The aim is to find the biaxial strain in the (010) plane at which Ti2TaNbSi4 (Pmmm) has a density of 6.625 g/cm³, to within 0.010 g/cm³. I use PET-OMAD-S in UPET 0.3.1. Available settings: -1.6, -0.8, 0, +0.8 and +1.6 %. Calculations at other settings are not possible.

My first run is at 0 %. It gives 6.681 g/cm³. So far the result is too high. Because stretching a crystal usually lowers its density, the next run used +1.6 %. It gives 6.585 g/cm³.

The linear estimate from the last two runs is about +0.93 %. I run the closest setting, +0.8 %, and get 6.630 g/cm³. That is within the tolerance, so the search ends here.

I summarise all of these runs in the following table, in the order made.

```
strain (%)  density (g/cm³)
0                     6.681
1.6                   6.585
0.8                   6.630
```